### Target volume per atom of Ni2Pd2SiGe3 (Pm) and the corresponding biaxial strain in the (001) plane

The task is to find the biaxial strain in the (001) plane at which the volume per atom of Ni2Pd2SiGe3 (Pm) reaches 15.104 Å³, to within 0.020 Å³. Calculations with PBE in VASP 6.6.1 are used to answer it. The settings that can be calculated are 0, +1.2, +2.4 and +3.6 %. Values in between cannot be run.

A first calculation at 0 % yields 14.819 Å³. It is known that stretching a crystal usually gives it more volume. As the present value is too low, the next run uses +1.2 %, which returns 14.974 Å³. A straight line through the last two runs suggests +2.2 %. The nearest setting that can be used is +2.4 %, giving 15.104 Å³. This meets the target of 15.104 Å³ within tolerance. The search is complete after three runs.